Target: a minimum direct gap of 2.046 eV (tolerance 0.005 eV) for Sn3Se2S4 (single layer), adjusted through the biaxial strain in its plane. Method: GLLB-SC, GPAW. Structural relaxation was carried out beforehand with PBEsol. The computed settings are restricted to 0, +0.5, +1 and +1.5 %.

The initial calculation at +0.5 % yields 2.016 eV. Since the result falls short of the target and one run does not indicate the direction, a second calculation was made at 0 %. It yields 1.976 eV. From a straight line through the previous two runs, the target is expected at about +0.87 %. The next run was therefore made at +1 % and gives 2.049 eV. With this result inside the tolerance, the search is complete. It required three runs.